### A wanted bulk modulus among crystals that contain gallium

Which of 12 crystals that contain gallium has a bulk modulus of 76 GPa, within 7 GPa? The bulk modulus is calculated with PET-OMat-S+D3(BJ) in UPET 0.3.1, one candidate at a time.

Earlier calculations give the following values of volume per atom for the candidates.

| candidate | structure | volume per atom (Å³) |
|---|---|---|
| Al3Ga4InN8 | R-3m | 9.49 |
| Ga4Sb2AsP | P-4m2 | 25.05 |
| Ga2In2Se3S | Cm | 26.08 |
| Ga2InN3 | P3m1 | 12.89 |
| Al2Ga5InSb8 | Cm | 29.67 |
| Al2Ga4As3P3 | P3m1 | 21.52 |
| Ga2Te5 | I4/m | 30.29 |
| Al2GaInN4 | P4/mmm | 9.87 |
| GaIn3TeSeS2 | P3m1 | 27.96 |
| GaAs | zinc blende | 22.97 |
| Al2GaIn2N5 | Cm | 12.53 |
| Ga2InP3 | P6_3mc | 21.95 |

For crystals that contain gallium, earlier results suggest that volume per atom and bulk modulus move in opposite directions: a larger volume per atom usually means a lower bulk modulus. This is how the candidates are chosen.

The search begins with Al2GaInN4, whose bulk modulus is 198 GPa.

Above the target. Next is GaAs, with a volume per atom of 22.97 Å³, which is larger. The calculation gives 66 GPa.

A straight line through the last two results puts the target at a volume per atom of about 21.98 Å³. Of the crystals left, Ga2InP3 comes nearest, at 21.95 Å³, and gives 75 GPa.

That matches the target 76 GPa within the tolerance, and the search ends after three runs.